In this exercise, the share of Si replaced by Sn is varied until the volume per atom of SiGe (wurtzite) equals 23.0 Å³ within 0.4 Å³. The values are calculated with PET-OMat-S using UPET 0.3.1. Only the settings 0, 33.3, 50, 83.3 and 100 % may be used for runs. Intermediate values are not accessible.

We begin at 50 %, which yields 25.5 Å³. The value exceeds the target, but one run does not tell us which way to proceed. We therefore try 33.3 %, which gives 24.2 Å³. The change was in the right sense but too small. The next run is therefore made further on, at 0 %, and gives 22.0 Å³. The search ends without a suitable setting. The results for 0 % and 33.3 %, which are adjacent settings, lie on either side of 23.0 Å³, yet neither is within the tolerance. Of the two, 0 % comes closest, giving 22.0 Å³. Interpolating linearly between them, one would reach the target at about 15 %.